We asked at which share of Pt replaced by Co the density of FeNiPt2 (Pmm2) reaches 9.7 g/cm³, to within 0.3 g/cm³, and answered this with PET-OMat-S calculations in UPET. The setting can take only the values 0, 25, 50, 75 and 100 %, and no other values were available for the calculations.

A first run at 25 % gives 13.8 g/cm³. This lies above the target. To learn in which direction the value changes, a second run was made at 75 %, giving 10.6 g/cm³. A straight line through the last two runs reaches the target at about 89 %. The nearest available setting is 100 %, which gives 9.1 g/cm³. None of the settings reaches the target of 9.7 g/cm³ within the tolerance. It lies between the results for the neighbours 75 % and 100 %. Of these, 100 % is closer, giving 9.1 g/cm³, and a straight line between the two results reaches the target at about 90 %.